Crystals that contain silicon: search for a crystal with the required transverse speed of sound

Calculations with SevenNet-l3i5 in SevenNet were run one candidate at a time to find which of 11 crystals that contain silicon gives a transverse speed of sound of 1.59 km/s within 0.08 km/s.

Earlier calculations had given the following values of mean nearest-neighbour distance for the candidates.

```
candidate   structure  mean nearest-neighbour distance (Å)
HfWSiC            R3m                                 2.30
Ti4W3MoSi8         Pm                                 2.49
SiGeP2O            Cc                                 1.93
SiO2           P3_221                                 1.63
Ca6SiGeO2      P4/mmm                                 2.55
Ti2SiN            R3m                                 2.23
Ti2VWSi4         Pmm2                                 2.57
CdSiSb2         I-42d                                 2.68
Mo3Si           Pm-3n                                 2.53
YAlSi2O7           C2                                 1.71
LiAlSi         P4/nmm                                 2.64
```

The choice was guided by earlier results for crystals that contain silicon, among which a larger mean nearest-neighbour distance mostly went with a lower transverse speed of sound. A first calculation for Ti2SiN returned 4.28 km/s. To bring the value down, a larger mean nearest-neighbour distance was needed. CdSiSb2, at 2.68 Å, was calculated and returned 1.60 km/s. The requirement was met, and no further crystals were examined.